# Band gap across crystals of space group C222_1: a screening study

This search covers 12 crystals of space group C222_1, and the aim is a band gap of 1.33 eV within 0.10 eV. Candidates are calculated one by one with PBE in GPAW. Relaxation of the crystal structures had been done beforehand with PBEsol.

Already known for all candidates, the mean atomic mass is listed below.

| candidate | mean atomic mass (u) |
|---|---|
| CsCuI3 | 115 |
| GaPO4 | 27 |
| LuSc2TaO7 | 51 |
| In3SbP2 | 88 |
| RbLaSi4 | 56 |
| Al3AsP2 | 36 |
| BaTiO3 | 47 |
| CsLaSi4 | 64 |
| Na2ZnPbO4 | 48 |
| SnSiO4 | 35 |
| Na2ZnSiO4 | 25 |
| Ga2InN3 | 49 |

Guiding the choice is a trend seen in earlier results for crystals of space group C222_1, where a higher mean atomic mass mostly goes with a smaller band gap.

1. First in line is Na2ZnSiO4, whose band gap is 3.29 eV.
2. Too high. Next comes RbLaSi4, whose mean atomic mass is higher, at 56 u, and its result is 0.00 eV.
3. Linear estimation from the last two results suggests a mean atomic mass of about 43 u. With 47 u, BaTiO3 is the nearest candidate left. It yields 2.03 eV.
4. The value lies above the target, so the search turns to a higher mean atomic mass and takes Ga2InN3, at 49 u. This gives 0.87 eV.
5. The value lies below the target, so the search turns to a lower mean atomic mass and takes Na2ZnPbO4, at 48 u. This gives 0.91 eV.

After five runs, the screen ends without a match. Going by the results so far and the rule that guided the search, the wanted crystal should have a mean atomic mass between 47 u and 48 u, yet none of the untried candidates falls in that range. The closest result was that of Na2ZnPbO4, with 0.91 eV.